**Searching among crystals that contain sulfur for a given maximum zone-centre phonon frequency without LO shift**

We now seek, among 11 crystals that contain sulfur, a crystal with a maximum zone-centre phonon frequency without LO shift of 618 cm⁻¹, allowing 10 cm⁻¹. The maximum zone-centre phonon frequency without LO shift is obtained with HSE06+D3 in VASP for one candidate after another.

The following table lists the known mean atomic mass of every candidate.

| candidate | structure | mean atomic mass (u) |
|---|---|---|
| ZrS3 | P2_1/m | 47 |
| SnS2 | P6_3mc | 61 |
| GaInS3 | Cmc2_1 | 56 |
| MoS2 | R3m | 53 |
| HfS2 | CdI2 type | 81 |
| PtS2 | CdI2 type | 86 |
| SnS2 | CdI2 type | 61 |
| WS2 | R3m | 83 |
| SN | P2_1/c | 23 |
| Sb2S3 | Pnma | 68 |
| SiS2 | P2_1/c | 31 |

For crystals that contain sulfur, previous results indicate that the mean atomic mass and the maximum zone-centre phonon frequency without LO shift tend to move in opposite directions, those with a higher mean atomic mass mostly having a lower maximum zone-centre phonon frequency without LO shift. We use this to pick candidates.

First we calculate HfS2, which gives 336 cm⁻¹. Since the value is too low, the next candidate is MoS2, with a lower mean atomic mass of 53 u. Its result is 495 cm⁻¹. Joining the last two results by a straight line, we expect the target at a mean atomic mass of about 31 u. Among those left, SiS2 (31 u) is nearest and gives 617 cm⁻¹. Its result lies within the tolerance of the target, so this is the crystal sought, found after three runs.